Search over strain along [110] under uniaxial stress for AlN (rock salt). Target band gap: 4.635 eV ± 0.007 eV. Method LDA, program ABINIT 10.8.3. We can compute at -3, -2, -1 and 0 %, and at no setting in between.

Starting at -1 %: 4.762 eV. The value is above target. To find the direction, a second run at 0 % gives 4.768 eV.

Direction reversed. Run at -2 % returns 4.741 eV. Right direction, not far enough. Next run at -3 %: 4.634 eV. That meets the target of 4.635 eV within tolerance. Search closed after four runs.